At which biaxial strain in the (001) plane does the in-plane stress of WO3 (P4/ncc) come to -2.44 GPa, within 0.40 GPa? I settle this with PBEsol calculations in the unnamed plane-wave code. My calculations are restricted to the settings -2, -1, +1 and +2 %, so I cannot evaluate any value in between.

At +1 %, the first calculation yields 1.45 GPa. The result so far is too high. Since more stretching needs more tensile stress, I move to -1 %, which gives -1.44 GPa.

The linear estimate from the last two runs is about -1.7 %. The closest setting is -2 %. It gives -3.35 GPa. Result of the search: no setting qualifies. The target of -2.44 GPa sits between the values from -2 % and -1 %, two neighbouring settings, and both miss the tolerance. The best I have is -2 %, at -3.35 GPa. A straight line through both results crosses -2.44 GPa at about -1.5 %.